At what pressure is the lattice parameter a of KI (rock salt) equal to 6.63 Å, within 0.02 Å? PBEsol calculations in Quantum ESPRESSO give the answer. The search is limited to 0, 1.5, 3 and 4.5 GPa, as runs at other settings are not possible.

The first run, at 1.5 GPa, gives 6.78 Å.

The value so far is too high. Since pressure usually shortens the lattice parameters, the next setting is 3 GPa. It gives 6.63 Å.

That result is close enough to 6.63 Å. The search stops after two runs.